The pressure at which KAgBr2 (P-3m1) has a lattice parameter a of 4.19 Å (tolerance 0.01 Å) is determined from a series of r2SCAN calculations with GPAW. Calculations are available only at 0, 1, 2 and 3 GPa.

Starting at 0 GPa, the value obtained is 4.29 Å. The result is too high. The next setting, 1 GPa, was taken on the side indicated by the fact that pressure usually shortens the lattice parameters. It gave 4.24 Å. A straight line through the last two results puts the target near 2.0 GPa. At 2 GPa, the nearest setting available, the value is 4.19 Å. This meets the target within the tolerance. No further runs were made.